### Screening films with (110) faces for a chosen ionisation energy

We are looking among 16 films with (110) faces for one with an ionisation energy of 6.37 eV, give or take 0.09 eV. Each candidate is calculated separately with HSE06 in VASP. Structure relaxation was done first, with PBEsol, and the values here build on those structures.

Earlier calculations provide the band gap for every candidate, listed in the following table.

| candidate | crystal structure | film | band gap (eV) |
|---|---|---|---|
| RbBr(110) | CsCl type | 17.3 Å | 4.658 |
| InSb(110) | zinc blende | 13.8 Å | 1.173 |
| MgO(110) | rock salt | 22.3 Å | 3.551 |
| PbTe(110) | rock salt | 9.2 Å | 1.349 |
| AlN(110) | – | 11 Å, Al at the surface | 3.847 |
| InAlN2(110) | I-42d | 5.0 Å | 1.815 |
| Si3SeO5(110) | – | 11 Å, Se at the surface | 3.712 |
| HfTiO4(110) | I4_1md | 4.7 Å | 5.516 |
| GaAgSe2(110) | I-42d | 6.3 Å | 2.151 |
| PbCl2(110) | fluorite | 7.3 Å | 4.111 |
| Zn2SeS(110) | – | 8 Å, S at the surface | 3.074 |
| Cu5I2Cl3(110) | – | 9 Å, I at the surface | 2.015 |
| AlSb(110) | zinc blende | 15.2 Å | 1.138 |
| InAs(110) | zinc blende | 12.9 Å | 1.242 |
| PbSe(110) | rock salt | 8.6 Å | 1.634 |
| GeSn(110) | zinc blende | 6.5 Å, H-capped | 1.673 |

The choice follows a trend seen for films with (110) faces. Earlier results show that a larger band gap mostly comes with a higher ionisation energy.

The first candidate is PbTe(110), and its ionisation energy comes out as 5.05 eV. Below the target, so a larger band gap is next: Zn2SeS(110) with 3.074 eV. Result: 6.47 eV. Since that is too high, we choose GaAgSe2(110), with a smaller band gap of 2.151 eV, and obtain 6.37 eV. So GaAgSe2(110) does it: 6.37 eV, reached in three runs.